At what biaxial strain in the (0001) plane does the volume per atom of NiTe (NiAs type) reach 18.161 Å³, within 0.010 Å³? Calculations with r2SCAN in the unnamed code answer this. Only a limited set of settings is available. It consists of -0.5, 0, +0.5 and +1 %.

At 0 %, the first run gives 18.256 Å³. Here the result is too high. It is known that stretching a crystal usually gives it more volume. Following this, we try −0.5 %. It yields 18.162 Å³. That is close enough to 18.161 Å³. The search stops after two runs.